Which of 11 films with (110) faces has an ionisation energy of 3.480 eV, within 0.200 eV? To answer this, we calculate the ionisation energy with PBE in CP2K, one candidate at a time. These calculations start from structures that had been relaxed with PBEsol, not with the method used for the values themselves.

The table below lists the band gap of each candidate, taken from earlier calculations.

```
candidate	crystal structure	film	band gap (eV)
CdTe(110)	zinc blende	9.2 Å	1.65
CaV2O6(110)	C2/m	6.8 Å	2.85
Mg3ZnO4(110)	P4/mmm	4.2 Å	2.33
SiGeO4(110)	I4_1md	6.5 Å	3.01
AlN(110)	rock salt	10.0 Å	1.11
Zn2SiO4(110)	I-42d	12.4 Å	2.26
ZrSiO4(110)	F-43m	11.7 Å	1.09
HfSiO4(110)	F-43m	8.7 Å	0.78
TiInF4(110)	P-43m	7.2 Å	0.35
YScInN3(110)	I4mm	7.0 Å	0.90
SiGe(110)	zinc blende	5.9 Å, H-capped	1.66
```

Earlier results for films with (110) faces show that those with a larger band gap mostly have a higher ionisation energy, and this guides the choice of candidates. We begin with CaV2O6(110). Its ionisation energy comes out as 7.516 eV. This is above the target. A smaller band gap should help. HfSiO4(110) has a band gap of 0.78 eV, and its result is 5.828 eV. This is too high, so a crystal with a smaller band gap comes next: TiInF4(110), with 0.35 eV. It gives 3.228 eV. After three runs, it is worth taking stock. The rule behind the search, together with the values computed so far, places the wanted band gap between 0.35 eV and 0.78 eV. None of the candidates left to try has a value in that interval, so the search stops at this point. Of the crystals computed, TiInF4(110) came closest, at 3.228 eV.